### Thickness of a film with (001) faces as a means of setting the band gap of MgO (rock salt)

The aim is to determine the thickness of a film with (001) faces for which MgO (rock salt) attains a band gap of 3.72 eV, within a tolerance of 0.01 eV. The calculations are carried out in GPAW with PBEsol. Calculations are available only at the following settings: 6.3, 8.4, 10.5 and 12.6 Å.

The first run, at 6.3 Å, gives 3.54 eV. At the extreme setting used first, the value was too low. This leaves only the settings on one side to be tried. The run at 10.5 Å gives 3.68 eV. Since the value approached the target without reaching it, the next setting, 12.6 Å, lies further in the same direction. The result is 3.71 eV. With this result inside the tolerance, the search is complete after three runs.

For reference, all runs are summarised below in chronological order.

| thickness (Å) | band gap (eV) |
|---|---|
| 6.3 | 3.54 |
| 10.5 | 3.68 |
| 12.6 | 3.71 |